Target volume per atom of MgPbS2 (R3m) and the corresponding pressure

We require the pressure that brings the volume per atom of MgPbS2 (R3m) to 26.99 Å³ (tolerance 0.20 Å³). Runs were made with SevenNet at the SevenNet-0 level. The settings that can be calculated are 0, 2, 4, 6 and 8 GPa. Values in between cannot be run.

The first run, at 6 GPa, gives 25.02 Å³.

Because pressure lowers the volume per atom, a value that is too low points towards 2 GPa. That setting is run next and yields 27.07 Å³. The value falls within tolerance, which concludes the search after two runs.